The task is to find, among 13 crystals that contain nickel, a crystal whose mean nearest-neighbour distance is 2.40 Å within 0.01 Å. Each candidate is calculated in turn with LDA, using CP2K.

The following table gives the known mean atomic mass for every candidate.

| candidate | mean atomic mass (u) |
|---|---|
| TiNiSi (half-Heusler) | 45 |
| NiGe (R-3m) | 66 |
| CoNi3Sn8 (P4/mmm) | 99 |
| NiCu (CsCl type) | 61 |
| NiCu (R-3m) | 61 |
| VNi2 (Immm) | 56 |
| TiNiSn (half-Heusler) | 75 |
| Ni4Hg3Si3 (Pm) | 92 |
| Y2MgNiCu (Cmmm) | 65 |
| InNi3Cu3Bi (Pm) | 86 |
| Co2Ni2SiGe3 (Pm) | 60 |
| NaYNi4Si2 (P-6m2) | 50 |
| NiSi (Pmmn) | 43 |

Guide for the search: in earlier results for crystals that contain nickel, a higher mean atomic mass mostly came with a larger mean nearest-neighbour distance.

We start with CoNi3Sn8 and obtain 2.63 Å. This is too high, so the next candidate has a lower mean atomic mass: NiGe, at 66 u. It gives 2.44 Å. A straight line through the last two results puts the target at a mean atomic mass of about 59 u. Of the remaining candidates, Co2Ni2SiGe3 comes nearest, at 60 u, and gives 2.27 Å. Joining the last two results by a straight line gives a mean atomic mass of about 65 u. Among those left, Y2MgNiCu, at 65 u, is nearest. Its result is 2.68 Å. Above the target: the next choice is NiCu (CsCl type), with a lower mean atomic mass of 61 u, giving 2.39 Å. This is the crystal sought. It was found after five runs.